Out of 9 crystals of space group P6_3/mmc that contain boron, the goal is one with a density of states near the Fermi level of 0.149 states/eV per atom, within 0.007 states/eV per atom. Candidates are calculated one after another with r2SCAN in GPAW.

Previous calculations have already provided the mean nearest-neighbour distance of all candidates, as shown here:

\begin{tabular}{lr}
\hline
candidate & mean nearest-neighbour distance (Å) \\
\hline
PtB & 1.980 \\
MoB2 & 1.946 \\
ReB2 & 1.954 \\
WB2 & 1.935 \\
InSiB & 2.399 \\
AgB & 2.046 \\
MgB & 2.062 \\
RuB2 & 1.960 \\
LiB & 1.941 \\
\hline
\end{tabular}

What helps in picking candidates is that, for crystals of space group P6_3/mmc that contain boron, earlier results mostly pair a larger mean nearest-neighbour distance with a higher density of states near the Fermi level.

1. The calculation for ReB2, the first candidate, gives 0.194 states/eV per atom.
2. To bring the value down, the next candidate needs a smaller mean nearest-neighbour distance. That is WB2, with 1.935 Å, which gives 0.115 states/eV per atom.
3. The result is below the target, so I moved to a crystal with a larger mean nearest-neighbour distance, namely MoB2 (1.946 Å). That gives 0.185 states/eV per atom.
4. That is too high, so the next candidate should have a smaller mean nearest-neighbour distance: LiB, with 1.941 Å. It gives 0.144 states/eV per atom.

So this crystal is the one, found after four runs.